Searching crystals that contain sodium for a given mean nearest-neighbour distance

Which of these 11 crystals that contain sodium reaches a mean nearest-neighbour distance of 2.2272 Å, within 0.0500 Å? We find out by running PBEsol in SIESTA on one candidate after another.

We start from the known mean atomic mass of each candidate:

| candidate | structure | mean atomic mass (u) |
|---|---|---|
| Na2ClF | P4/mmm | 25.1 |
| NaVS2 | R-3m | 34.5 |
| NaTl3 | Cu3Au type | 159.0 |
| KNaGa2Te4 | I422 | 89.0 |
| Na2O | antifluorite | 20.7 |
| NaYSe2 | R-3m | 67.5 |
| NaClO3 | P2_13 | 21.3 |
| NaPb | P4/mmm | 115.1 |
| Na2Mg3P2S | P4/mmm | 26.6 |
| NaSrLiGeS4 | I-4 | 39.8 |
| Na4LiH5 | I4/mmm | 10.4 |

Among crystals that contain sodium, a higher mean atomic mass mostly goes with a larger mean nearest-neighbour distance, according to earlier results. That helps us pick the next candidate.

1. Starting with NaPb, we get 3.3890 Å.
2. Too high, so we move to a lower mean atomic mass and try Na4LiH5 (10.4 u), which gives 2.2360 Å.

That is within the tolerance, so the search is over.